### A crystal with the wanted maximum atomic spin moment among crystals of space group P4mm

You want to know which of 13 crystals of space group P4mm comes to a maximum atomic spin moment of 1.022 μB, give or take 0.100 μB. I work through them one at a time with PBEsol in SIESTA 5.4.2. The structures come from an earlier relaxation with PBE, not with the method used here. From earlier calculations, the candidates have the following values of density of states near the Fermi level.

| candidate | DOS within 0.2 eV of the Fermi level (states/eV per atom) |
|---|---|
| VInSi2S2 | 0.481 |
| Fe2CoNi | 1.030 |
| VSi2BiS2 | 0.509 |
| FePdRh2 | 1.452 |
| SrMn2Si2 | 0.592 |
| Mn2Fe2Ni5Pt | 1.008 |
| Cd3CoAgAu3 | 0.561 |
| Fe2Ni3Ag3 | 1.157 |
| TiVMnCo | 0.903 |
| Al2CoPtRu2 | 0.799 |
| FeNi | 0.755 |
| AlCoCuPt | 0.855 |
| FeCo3Ni3Pt | 1.131 |

The choice follows a trend from earlier results for crystals of space group P4mm: a higher density of states near the Fermi level mostly comes with a larger maximum atomic spin moment.

I start with Fe2Ni3Ag3, which gives 3.153 μB. The value is too high. Next is VSi2BiS2, with a lower density of states near the Fermi level of 0.509 states/eV per atom, and it gives 0.996 μB. It falls within the tolerance, so this crystal is the one, found after two runs.